Screening crystals of space group I-4m2 for a target volume per atom

The task is to find, among 10 crystals of space group I-4m2, a crystal whose volume per atom is 18.02 Å³, with a tolerance of 0.60 Å³. Each candidate is calculated in turn using LAK in VASP.

For each candidate we already know the mean atomic mass, as listed below.

```
candidate,mean atomic mass (u)
Mg2ZnTe3,82.80
Ta2Ge2SnC,106.31
ZrHf2SiO8,50.36
ZrHfO4,55.62
Ga2InB2P5,43.08
ZrHfSe4,97.60
TaVO4,49.31
ZrHfS4,66.33
Al5As2N3,32.68
TiSi,37.98
```

Since earlier results for crystals of space group I-4m2 show the volume per atom mostly to be larger when the mean atomic mass is higher, the candidates are chosen with this in mind. The first candidate is Mg2ZnTe3, whose volume per atom comes out as 33.15 Å³. The result is above the target. We therefore move to a lower mean atomic mass and take TiSi (37.98 u), which gives 16.21 Å³. From the last two results, a straight line suggests a mean atomic mass of about 42.77 u. The remaining candidate closest to this is Ga2InB2P5 (43.08 u), giving 17.99 Å³. This crystal is therefore the one we were looking for, and no further candidates need checking.